### Finding the pressure that gives AlGaIn2N4 (P3m1) a chosen band gap

The aim is to find the pressure at which AlGaIn2N4 (P3m1) has a band gap of 1.54 eV, to within 0.02 eV. Each trial setting is calculated with HSE06@PBE using GPAW. Before these calculations, all structures were relaxed with a different method, PBE. Runs are available at 0, 3, 6, 9 and 12 GPa and at no other settings.

The search opens with a run at 9 GPa, which gives 1.78 eV. That is above the target. To learn which way to go we need a second point, and at 6 GPa the result is 1.71 eV. At 0 GPa, the available setting closest to the linear estimate of −1.3 GPa from the last two runs, the result is 1.54 eV. That is within the tolerance, and the search stops here, after three runs in total.